We want to know the biaxial strain in the (11-20) plane for which the density of SiC (P6_3mc) comes to 3.152 g/cm³ within 0.010 g/cm³. Calculations with PBEsol, carried out in VASP, will tell us. Keep in mind that runs are available only at -1.2, 0, +1.2 and +2.4 %, so the answer has to be one of these values.

The first calculation, at 0 %, yields 3.216 g/cm³. Our current result is too high, and we know that stretching a crystal usually lowers its density. This tells us which side of the range to search, and the next run, with +1.2 %, gives 3.152 g/cm³. Since the value now falls within the tolerance, no further runs are needed, and the search finishes after two runs.